## Screening crystals of space group R3m for a target minimum optical phonon frequency

The question is which of 9 crystals of space group R3m reaches a minimum optical phonon frequency of 56.8 cm⁻¹, with a tolerance of 5.0 cm⁻¹. Candidates are calculated individually with PBEsol in VASP. The volume per atom of each candidate is known from earlier calculations and is listed below.

| candidate | volume per atom (Å³) |
|---|---|
| TiRuCN | 9.85 |
| ScBN2 | 9.81 |
| Mg4HgS5 | 23.11 |
| Mg4CdSe2S3 | 24.38 |
| Al2GaIn2P5 | 22.27 |
| WMoC | 12.21 |
| GaInBiAs | 29.90 |
| MgPbTeSe | 26.92 |
| Sn2Pb3Se3S2 | 26.42 |

The candidates are crystals of space group R3m. For such crystals of space group R3m, earlier results link a larger volume per atom with a lower minimum optical phonon frequency in most cases. The choice relies on this link.

The search starts with Sn2Pb3Se3S2, which gives 26.4 cm⁻¹. Below target. Next is Al2GaIn2P5, chosen for its smaller volume per atom (22.27 Å³), with the result 43.3 cm⁻¹. The value falls short of the target, so the search moves to a smaller volume per atom. WMoC, at 12.21 Å³, gives 145.4 cm⁻¹. No remaining candidate has a volume per atom between 12.21 Å³ and 22.27 Å³, which is where the results and the search rule place the wanted crystal. The search therefore ends without a match after three runs. Of the crystals computed, Al2GaIn2P5 came closest, with 43.3 cm⁻¹.